Searching crystals of three elements for a wanted effective hole mass

Problem: which of 10 crystals of three elements has an effective hole mass of 0.539 mₑ, within 0.030 mₑ? The effective hole mass is calculated with vdW-DF2 in SIESTA 5.4.2, one candidate at a time. The crystal structures were relaxed beforehand with another method, PBE+D3(BJ).

Earlier calculations give the following values of band gap for the candidates.

| candidate | structure | band gap (eV) |
|---|---|---|
| WMo2S6 | Cm | 0.832 |
| Sn4Se5S3 | Cm | 0.609 |
| WMoO4 | P-6m2 | 0.433 |
| GaInSe2 | Cm | 0.374 |
| W4MoS10 | Cm | 0.882 |
| AlIn3Se4 | P3m1 | 0.707 |
| MoSeS | Cm | 0.703 |
| W4TeS7 | Cm | 0.920 |
| In3Se2S | Cm | 0.374 |
| Mo2TeSe3 | Imm2 | 0.719 |

To choose the next candidate, use the trend seen earlier for crystals of three elements: those with a larger band gap mostly have a larger effective hole mass. The first candidate is W4TeS7, with an effective hole mass of 0.749 mₑ. That is too high, so a crystal with a smaller band gap comes next: WMo2S6, with a band gap of 0.832 eV. It gives 0.755 mₑ. Contrary to expectation, the value for WMo2S6 lies further from the target. Clearly more than band gap matters, so the search goes on. To bring the value down, MoSeS is taken next, since its band gap is smaller (0.703 eV). The result is 0.868 mₑ. This is a step in the wrong direction: MoSeS does not follow the rule of thumb, showing that band gap is not the only factor. The search continues. To bring the value down, WMoO4 is taken next, since its band gap is smaller (0.433 eV). The result is 0.553 mₑ. The search therefore ends here, after four runs, with the crystal that reaches 0.539 mₑ.